# A search among crystals that contain thallium for a given density of states near the Fermi level

Among 9 crystals that contain thallium, one with a density of states near the Fermi level of 0.5 states/eV per atom, within 0.1 states/eV per atom, is sought. Calculations with LAK in VASP 6.6.1 are run one candidate at a time. The crystal structures were relaxed beforehand with another method, r2SCAN.

All candidates have a known mean atomic mass. The table gives these values.

| candidate | mean atomic mass (u) |
|---|---|
| TlPd6BBi (P-6) | 118.08 |
| Sr2Tl2PN (Pmmm) | 104.83 |
| Cs2InTlCl6 (P4/mmm) | 79.77 |
| TlAuSe2 (I-4m2) | 139.82 |
| Cs2GaTlCl6 (P4/mmm) | 75.26 |
| La2Tl (P6_3/mmc) | 160.73 |
| Hf2TlC (P6_3/mmc) | 143.34 |
| LuYTl6 (P4/mmm) | 186.27 |
| Cs2ScTlCl6 (P4/mmm) | 72.79 |

We choose candidates using a trend in earlier results for crystals that contain thallium. In these, the density of states near the Fermi level is mostly higher when the mean atomic mass is higher.

For Cs2ScTlCl6, the first candidate, the calculated density of states near the Fermi level is 0.2 states/eV per atom. This is too low, so the next candidate has a higher mean atomic mass: Sr2Tl2PN, with 104.83 u. It gives 0.4 states/eV per atom. The value fits the target within the tolerance. The search ends after two runs.